Finding a crystal with a given mean nearest-neighbour distance among crystals of space group Cmc2_1

Here it is shown how one of 11 crystals of space group Cmc2_1 can be found with a mean nearest-neighbour distance within 0.020 Å of 2.110 Å. Each calculation is made with MACE-MPA-0 in MACE 0.3.16 and covers a single candidate. The following table lists the mean atomic mass of each candidate, which is already known.

| candidate | mean atomic mass (u) |
|---|---|
| Zn2CdSe3 | 80.0 |
| Zn2CdTe3 | 104.3 |
| Zr3N2O3 | 43.7 |
| Li2SnO3 | 30.1 |
| Zn2CdS3 | 56.6 |
| GePbO2 | 78.0 |
| Mg2CdSeS2 | 50.7 |
| BaZnF4 | 46.5 |
| Ti2SN2 | 31.2 |
| CrMo2N3 | 47.7 |
| Zn2CdO3 | 48.5 |

In earlier results for crystals of space group Cmc2_1, crystals with a higher mean atomic mass mostly showed a larger mean nearest-neighbour distance. Candidates are therefore picked with this trend in mind.

The search is started with Li2SnO3. Its mean nearest-neighbour distance comes out as 1.962 Å.

The value is too low. The next candidate is therefore Zr3N2O3, whose mean atomic mass of 43.7 u is higher, and 2.098 Å is found for it.

With this crystal the target is reached, so no further candidates need to be calculated.